### Search among crystals of space group Fmmm for a given volume per atom

Among 11 crystals of space group Fmmm, a crystal with a volume per atom of 25.50 Å³ ± 0.70 Å³ is sought. Candidates are calculated one by one with PBE in GPAW. Candidates and their known mean atomic mass:

| candidate | mean atomic mass (u) |
|---|---|
| GaAgTeSe | 96 |
| TaW2Si6 | 80 |
| NbW2Si6 | 70 |
| Ca2CdGe | 66 |
| AlCuPt | 95 |
| VW2Si6 | 65 |
| InTlAsBr | 119 |
| La3Ru8B6 | 76 |
| W2MoSi6 | 70 |
| CoRuB | 57 |
| CsAuIBr2 | 123 |

The selection uses a trend seen in earlier results for crystals of space group Fmmm: a higher mean atomic mass mostly comes with a larger volume per atom.

La3Ru8B6 is taken first. Result: 14.17 Å³.

Since the result falls short of the target, the search turns to GaAgTeSe, whose mean atomic mass is higher, at 96 u. Its result is 24.83 Å³.

This meets the target within the tolerance, and the search among the crystals ends here.